# Finding among crystals that contain aluminium a crystal with a given formation energy

Among 13 crystals that contain aluminium, the workflow searches for one with a formation energy of -0.3819 eV/atom within 0.0400 eV/atom. The formation energy is obtained from PBE calculations in the unnamed plane-wave code, one candidate at a time.

Earlier calculations provide the mean nearest-neighbour distance for every candidate, as shown in the following table.

```
candidate    structure  mean nearest-neighbour distance (Å)
Al2Ga6PN7           Cm                               1.9673
ScTi3Al12         P4mm                               2.7801
Ti2AlC        P6_3/mmc                               2.3049
Al4GaP5           Imm2                               2.3837
AlGaCo2         P4/mmm                               2.4813
AlSbAs2          P-4m2                               2.5778
CrAl3Cd2S8        R-3m                               2.4491
AlGa5P6           P31m                               2.3808
ScAl3Ga2N6        P3m1                               1.9338
TaAl2Ni         I4/mmm                               2.6867
AlGa2In3P6          Cm                               2.4327
AlGaIn3P3N2         Cm                               2.1811
ZnAl2PbO6        P-6m2                               2.0344
```

The choice of candidates is guided by earlier results for crystals that contain aluminium: there, a larger mean nearest-neighbour distance mostly comes with a higher formation energy. The search begins with ZnAl2PbO6, which gives -1.4323 eV/atom. The last result falls short of the target, so ScTi3Al12 is calculated next, with a larger mean nearest-neighbour distance of 2.7801 Å. It gives -0.4085 eV/atom. That meets the target of -0.3819 eV/atom within the tolerance, and the search stops after two runs.